It is to be determined at which biaxial strain in the (001) plane the density of CaLiSb (P4/nmm) reaches 3.71 g/cm³, within 0.01 g/cm³. This is answered by calculations with WC in SIESTA. Runs are restricted to the settings 0, +1, +2 and +3 %.

A first calculation at 0 % yields 3.81 g/cm³. The value obtained so far is too high. Since stretching a crystal usually lowers its density, the next run is made with +2 %, which gives 3.74 g/cm³. From a linear estimate based on the last two results, the target is expected near +2.9 %. The closest setting that can be used is +3 %, where 3.71 g/cm³ is obtained. This is within the tolerance around the target of 3.71 g/cm³, and the search is ended after three runs.